Finding the biaxial strain in the (001) plane that brings AlGaCu2O4 (Pnnm) to a chosen effective electron mass

At which biaxial strain in the (001) plane does the effective electron mass of AlGaCu2O4 (Pnnm) reach 0.57 mₑ, within 0.01 mₑ? Calculations with PBEsol in GPAW 26.7.0 answer this. Only the settings -4.5, -3, -1.5 and 0 % are available for calculation.

A first calculation at 0 % yields 0.54 mₑ.

No setting lies past the first one, and that first run gives a value that is too low. The search therefore turns to the remaining side and tries -3 %, which produces 0.60 mₑ.

A linear estimate places the target around -1.5 %. We take the nearest setting, -1.5 %, and obtain 0.57 mₑ.

This result lies close enough to the target of 0.57 mₑ, and the search ends after three runs.